Finding the biaxial strain in the (0001) plane at which TiMo3N4 (P-6m2) reaches a target mean nearest-neighbour distance

Here the biaxial strain in the (0001) plane is varied until the calculated mean nearest-neighbour distance of TiMo3N4 (P-6m2) lies within 0.001 Å of 2.144 Å. All runs use PBE in VASP 6.6.1. Calculations are limited to a fixed set of settings, namely -0.75, 0, +0.75 and +1.5 %.

The first run, at 0 %, gives 2.151 Å.

The value obtained so far is too high. Because stretching a crystal usually moves its atoms apart, the search moves to -0.75 %, which gives 2.144 Å.

This meets the target within the allowed tolerance, and the search ends with two runs in total.